The density of WSeS (P-6m2) is to be brought to 8.58 g/cm³, with a tolerance of 0.03 g/cm³, by varying the biaxial strain in the (0001) plane. All values are obtained from PBE+D3(BJ) calculations in GPAW. The settings at which a calculation may be performed are restricted to 0, +1.5, +3 and +4.5 %.

A starting value of 8.17 g/cm³ is obtained at +4.5 %. It is known that stretching a crystal usually lowers its density. With the current value too low, the setting is therefore moved to +3 %, and 8.37 g/cm³ is obtained. From a linear estimate based on the last two results, the target should be reached near +1.4 %. The run is therefore made at +1.5 %, the closest setting available, and 8.58 g/cm³ is obtained. This is within the tolerance, and the search is ended.

In the table that follows, the runs are reproduced in the sequence in which they were carried out.

```
strain (%)  density (g/cm³)
4.5                    8.17
3                      8.37
1.5                    8.58
```